We search for the biaxial strain in the (001) plane that brings the density of BaSrNb2O6 (Fm-3m) to 6.159 g/cm³. The tolerance is 0.007 g/cm³. All runs use r2SCAN in the unnamed plane-wave code. The settings available for runs are 0, +0.5, +1 and +1.5 %, and no others.

A run at 0 % comes first. It gives 6.242 g/cm³.

The current value is too high. The next setting follows from physics, because stretching a crystal usually lowers its density. We choose +0.5 %. It yields 6.198 g/cm³.

The last two runs, joined by a straight line, hit the target near +0.94 %. The closest available setting is +1 %, which gives 6.155 g/cm³.

This result meets the target. The search stops after three runs.

The runs appear below in the order in which they were carried out.

```
strain (%)  density (g/cm³)
0                     6.242
0.5                   6.198
1                     6.155
```